Calculations with PBE in VASP 6.6.1 show at which pressure the lattice parameter a of AlP (zinc blende) comes to 5.4924 Å, within 0.0060 Å. We can compute results at 0, 1.5, 3 and 4.5 GPa, and at no other setting.

At 0 GPa, the first run yields 5.5057 Å. The current result is too high. Because pressure usually shortens the lattice parameters, the search turned to 1.5 GPa, which gave 5.4737 Å. Two neighbouring settings, 0 GPa and 1.5 GPa, bracket the target of 5.4924 Å. Their results both fall outside the tolerance. No other settings lie between them. The best is 0 GPa, with 5.5057 Å. Interpolating in a straight line gives about 0.6 GPa.